### Selecting among germanium-doped crystals by change in volume per atom

Calculations with r2SCAN in VASP determine the change in volume per atom of 12 germanium-doped crystals, one at a time, until one comes to −1.03 %, within 0.20 %.

The table lists the distance to the site's neighbours of each candidate from earlier calculations.

```
candidate  crystal structure                      defect  mean distance to neighbours (Å)
BPO4                     I-4  Ge-doped, cell of 30 atoms                            1.904
YAl2             cubic Laves  Ge-doped, cell of 24 atoms                            2.813
HfSi2                   Cmcm  Ge-doped, cell of 30 atoms                            2.712
TaC                rock salt  Ge-doped, cell of 54 atoms                            2.443
YC2                   I4/mmm  Ge-doped, cell of 24 atoms                            1.807
La3Al11                 Immm  Ge-doped, cell of 28 atoms                            3.102
Al3GaSb4                 R3m  Ge-doped, cell of 32 atoms                            2.485
Y2PCl3                P4/mmm  Ge-doped, cell of 24 atoms                            2.920
TaSi4C5                 P3m1  Ge-doped, cell of 40 atoms                            1.967
MgCuSi                 P-62m  Ge-doped, cell of 27 atoms                            2.623
GaIn2BiP2               P3m1  Ge-doped, cell of 24 atoms                            2.493
KBi2             cubic Laves  Ge-doped, cell of 24 atoms                            3.252
```

Earlier data on germanium-doped crystals show that the change in volume per atom is mostly smaller where the distance to the site's neighbours is larger. This holds for germanium-doped crystals and directs the search.

A first calculation for Ge-doped TaSi4C5 yields 0.72 %.

Since the value is above the target, Ge-doped TaC is chosen for its larger distance to the site's neighbours of 2.443 Å. Its result is 2.10 %.

The result for Ge-doped TaC moved away from the target, against the rule of thumb. So the distance to the site's neighbours is not all that counts, and the search goes on. Since the value is above the target, Ge-doped Y2PCl3 is chosen for its larger distance to the site's neighbours of 2.920 Å. Its result is 1.44 %.

Too high, so the search moves to a larger distance to the site's neighbours. Ge-doped KBi2, with 3.252 Å, gives −1.00 %.

The crystal matches the target of −1.03 %. The search ends after four runs.